To find which of 15 crystals of three elements had a band gap of 7.768 eV (tolerance 0.200 eV), I calculated the band gap candidate by candidate using GPAW 26.7.0 with PBE0@PBE. All structures had been relaxed with PBEsol first, and the calculations here were done on those. Each candidate's mean atomic mass was known in advance and is given here.

| candidate | mean atomic mass (u) |
|---|---|
| Li5BrCl4 (Immm) | 25.64 |
| Y5GaN6 (P-6m2) | 49.86 |
| TaNb3O10 (Cm) | 44.26 |
| GaAlP2 (P3m1) | 39.66 |
| SiGeO4 (F-43m) | 27.45 |
| RbCaI3 (Pnma) | 101.25 |
| Mg2SeS (P-4m2) | 39.91 |
| AlIn3O6 (R3) | 46.74 |
| Mg2SeS (R3m) | 39.91 |
| SrZrO3 (I4/mcm) | 45.37 |
| In2AgF3 (P-3m1) | 65.75 |
| LiNbO3 (R3c) | 29.57 |
| Al3Sb2P (I-4m2) | 59.24 |
| RbClF2 (R-3m) | 39.73 |
| RbNbO3 (Amm2) | 45.27 |

For crystals of three elements, a higher mean atomic mass had mostly gone with a smaller band gap in earlier results. I chose candidates with that in mind.

The search began with Al3Sb2P, for which I got 2.082 eV. The result was below the target, so the next candidate needed a lower mean atomic mass. I chose SiGeO4 (27.45 u), which gave 6.977 eV. Since the value was too low, I went for Li5BrCl4, with a lower mean atomic mass of 25.64 u. It came out at 7.669 eV. The result was within the tolerance, so the search among the crystals ended here after three runs.